This section determines the biaxial strain in the (0001) plane that brings the volume per atom of Se (P3_121) to 27.728 Å³, to within 0.080 Å³, using rVV10 as implemented in the unnamed code. Calculations are available only at the settings 0, +1, +2 and +3 %.

The initial run is made at 0 % and gives 26.766 Å³.

The value so far is too low. Since stretching a crystal usually gives it more volume, the next run used +1 %, which gave 27.153 Å³.

The value moved toward the target without reaching it. Continuing in the same direction, a run at +3 % gives 27.948 Å³.

A linear estimate from the last two results places the target near +2.4 %. The closest setting that can be used is +2 %, and it yields 27.546 Å³.

No available setting meets the tolerance. The settings +2 % and +3 % are neighbours, and the target of 27.728 Å³ lies between their results, but neither result is close enough. The closer of the two is +2 %, with 27.546 Å³. A straight line between the two results reaches the target at about +2.5 %.

The table below lists all runs described above, in the order in which they were carried out.

\begin{tabular}{lr}
\hline
strain (\%) & volume per atom (Å³) \\
\hline
0 & 26.766 \\
1 & 27.153 \\
3 & 27.948 \\
2 & 27.546 \\
\hline
\end{tabular}